# Search for a target formation energy among crystals of space group Amm2 that contain nitrogen

The search covers 10 crystals of space group Amm2 that contain nitrogen, with the goal of a formation energy of −0.29 eV/atom to within 0.04 eV/atom. Candidates are calculated one by one with rev-vdW-DF2 as implemented in Quantum ESPRESSO. Earlier calculations give the mean nearest-neighbour distance of each candidate, as listed in the following table.

| candidate | mean nearest-neighbour distance (Å) |
|---|---|
| Ga2PN | 1.97 |
| HgPI2N | 2.25 |
| GaB2N3 | 1.53 |
| Al2PN | 1.95 |
| ScB7N8 | 1.48 |
| Ga2BN3 | 1.59 |
| AlB7N8 | 1.47 |
| HgSbI2N | 2.40 |
| B2PN | 1.56 |
| InBN2 | 1.60 |

The choice is guided by earlier results for crystals of space group Amm2 that contain nitrogen, in which a larger mean nearest-neighbour distance was mostly accompanied by a higher formation energy. The search begins with Ga2PN, and the calculation gives 0.05 eV/atom. Because the last result is too high, the search moves to a crystal with a smaller mean nearest-neighbour distance, namely InBN2 (1.60 Å). The result is 0.06 eV/atom. The calculation for InBN2 does not follow the expected trend and takes the result further from the target. This indicates that more than the mean nearest-neighbour distance is involved, and the search carries on. Since the result is above the target, a crystal with a smaller mean nearest-neighbour distance is chosen next. This is AlB7N8, whose mean nearest-neighbour distance is 1.47 Å, and its result is −1.16 eV/atom. A straight line fitted to the previous two results reaches the target at a mean nearest-neighbour distance of about 1.56 Å. Of those not yet calculated, B2PN (1.56 Å) comes nearest and yields −0.29 eV/atom. The search is complete: B2PN gives −0.29 eV/atom, close enough to −0.29 eV/atom, after four runs.